# Search among crystals of space group P3m1 for a target lattice parameter a

Which of 13 crystals of space group P3m1 has a lattice parameter a of 3.8109 Å, within 0.0300 Å? Candidates are run in turn with PET-OMat-S+D3(BJ) in UPET. The known mean atomic mass of each candidate is listed below.

```
candidate   mean atomic mass (u)
Al5GaAs6                    54.5
Sn3SeS5                     66.2
MgZnCd2Se4                  78.8
ZnPbI4                     130.0
AlGa2P3                     43.2
MgZnCd2Te4                 103.1
Cd4TeSe3                   101.8
Ga2In2Se3S                  79.8
Zn2TeSe                     84.3
BiSbSe2                    122.2
AgAuI2                     139.7
Si3SnC4                     31.4
ZrVSnS6                     50.4
```

The choice of candidates follows a trend seen earlier for crystals of space group P3m1. Where the mean atomic mass is higher, the lattice parameter a is mostly larger as well. The first candidate is Al5GaAs6. Its lattice parameter a comes out as 4.0106 Å. The result is too high. Si3SnC4, with a lower mean atomic mass (31.4 u), follows and gives 3.1934 Å. The last two results, joined by a straight line, point to a mean atomic mass of roughly 48.9 u. Next: ZrVSnS6 (50.4 u), result 3.5443 Å. Search stopped. Judging by the results and the rule that guided the search, the mean atomic mass of the wanted crystal should lie between 50.4 u and 54.5 u. None of the candidates left untried has a mean atomic mass in that range. The closest result came from Al5GaAs6, at 4.0106 Å. In total, three runs were made.